Looking through crystals of the CsCl type to match a required Fermi velocity

The task was to find which of 9 crystals of the CsCl type had a Fermi velocity of 2.45 ×10⁵ m/s, within 0.10 ×10⁵ m/s. The Fermi velocity was calculated with PBE in the unnamed code for one candidate at a time.

From earlier calculations, the mean nearest-neighbour distance of every candidate was already known. These values are listed below.

| candidate | mean nearest-neighbour distance (Å) |
|---|---|
| AlRu | 2.601 |
| ScAl | 2.928 |
| FeNi | 2.471 |
| ScAg | 2.977 |
| InSn | 3.307 |
| CoPd | 2.601 |
| FePd | 2.642 |
| FePt | 2.649 |
| RuMo | 2.694 |

Earlier results for crystals of the CsCl type showed that those with a larger mean nearest-neighbour distance mostly had a higher Fermi velocity, and this was used to guide the choice of candidates. The first calculation was for FePd, and the result was 2.80 ×10⁵ m/s. This was too high, so a crystal with a smaller mean nearest-neighbour distance was chosen next: AlRu, whose mean nearest-neighbour distance was 2.601 Å. It gave 5.48 ×10⁵ m/s. The result for AlRu did not follow the rule of thumb and moved away from the target. Other factors besides the mean nearest-neighbour distance must have played a part, and the search went on. To bring the value down, a candidate with a smaller mean nearest-neighbour distance was needed. The choice was FeNi, at 2.471 Å, and its result was 2.48 ×10⁵ m/s. This crystal was therefore the one sought, found after three runs.